**Protocol: setting the minimum direct gap of SiO2 (I-42d) through the biaxial strain in the (110) plane**

For SiO2 (I-42d), the biaxial strain in the (110) plane is to be found at which the minimum direct gap comes to 6.636 eV ± 0.009 eV. Each setting is calculated with optB88-vdW in CP2K. Within this protocol, a run can be made at each of -4.5, -3, -1.5 and 0 %, and at no setting outside this list.

Starting at 0 %, the result is 6.558 eV. At the outer end of the range, the first run fell short of the target. This leaves one direction open, and the protocol continues with -1.5 %. The value obtained there is 6.639 eV. With this the target of 6.636 eV is met within the tolerance, and the search is complete.